I searched 11 crystals that contain tellurium for one with a minimum direct gap of 0.30 eV, allowing 0.05 eV either way. The minimum direct gap of each candidate came from a separate rSCAN calculation in GPAW. The structures were not relaxed with the same method. That step had been done with PBE beforehand. What we did know from the start is the mean atomic mass of each crystal:

```
candidate	mean atomic mass (u)
BeHg2Te2Se (I-4m2)	124.06
HgZnTe2 (P3m1)	130.29
ZnCd3Te2Se2 (Cm)	101.97
GaInTe2 (I222)	109.94
CdTe (wurtzite)	120.00
ZnCdTe2 (P3m1)	108.25
W3TeO12 (Pmmm)	54.44
Zn2TeSe (P-4m2)	84.33
BeTe (wurtzite)	68.31
GaTlTeSe (C2)	120.17
MgCd2Te3 (I-4m2)	105.32
```

The choice is guided by earlier results for crystals that contain tellurium: in those, a higher mean atomic mass mostly came with a smaller minimum direct gap. The search begins with BeTe. Its minimum direct gap is 3.16 eV. The value is too high. Going to a higher mean atomic mass leads to HgZnTe2 at 130.29 u, which gives 0.33 eV. That does it: HgZnTe2 gives 0.33 eV, within range of 0.30 eV, after two runs in total.